The biaxial strain in the (0001) plane at which the effective hole mass of MgZrB2O6 (R-3) reaches 2.29 mₑ, within 0.01 mₑ, was determined by calculations with PBEsol in VASP 6.6.1. No runs can be made at settings other than -2.25, -1.5, -0.75 and 0 %.

At -2.25 %, the first run gave 2.32 mₑ.

Since the first run already used an extreme setting and its value came out too high, the search could only continue in one direction. The next run was made at -1.5 %, which gave 2.29 mₑ. With this result the target of 2.29 mₑ is reached within the tolerance, and the search was ended after two runs.